Among 12 crystals that contain tellurium, one with a static permittivity of 11.42 ± 0.50 is sought. Each candidate is calculated in turn, using r2SCAN in the unnamed code.

Previously calculated band gaps of the candidates are as follows.

```
candidate        band gap (eV)
Zn4TeS3 (P-43m)           1.72
Ga4Te2Se3S (Cm)           2.08
In2CdTe4 (I-4)            1.35
MgTe (P4_2/mnm)           3.09
Al2Cu2TeS3 (C2)           1.62
MgCdTeS (Cm)              1.72
Ga2Te5 (I4/m)             1.30
MgZnCd2Te4 (Pm)           1.58
AlGaTe5 (I-4)             1.52
Zn2CdTe3 (P3m1)           1.34
GaInTeS2 (Cc)             2.12
Ga2TeSeS (Cc)             2.26
```

For crystals that contain tellurium, earlier results indicate that static permittivities mostly fall as band gaps rise. Candidates are chosen accordingly.

Starting with MgZnCd2Te4, the calculation gives 9.62. The value is too low. In2CdTe4, with a smaller band gap of 1.35 eV, comes next and gives 11.34. This crystal satisfies the search for 11.42. Total: two runs.